This search goes through 11 crystals of space group P-6m2, one at a time, until one shows a density of 5.46 g/cm³ within 0.10 g/cm³. Method: PET-MAD-S 1.6+D3(BJ) in UPET.

Known mean atomic mass of each candidate:

```
candidate  mean atomic mass (u)
GaInSeS                    73.9
In4Se3S                    91.0
InS                        73.4
WMoS4                      68.0
Mo2Se3S                    76.8
Na6BiSb                    58.6
InTe                      121.2
Mo2SeS3                    61.2
MgZnAsF                    45.9
InSe                       96.9
Sc2BeP2S                   32.2
```

In crystals of space group P-6m2, mean atomic mass is a useful guide, since earlier results mostly pair a higher mean atomic mass with a higher density. Starting with WMoS4: 6.31 g/cm³. Since the value is too high, MgZnAsF is tried next for its lower mean atomic mass of 45.9 u. It gives 4.16 g/cm³. The last two results give a linear estimate of about 59.3 u for the mean atomic mass. Among the remaining crystals Na6BiSb is closest, at 58.6 u. It gives 3.37 g/cm³. For Na6BiSb the value moved away from the target, against the rule of thumb. The mean atomic mass alone does not decide, and the search continues. Since the value is too low, Mo2SeS3 is tried next for its higher mean atomic mass of 61.2 u. It gives 5.50 g/cm³. That meets the target of 5.46 g/cm³: Mo2SeS3 gives 5.50 g/cm³.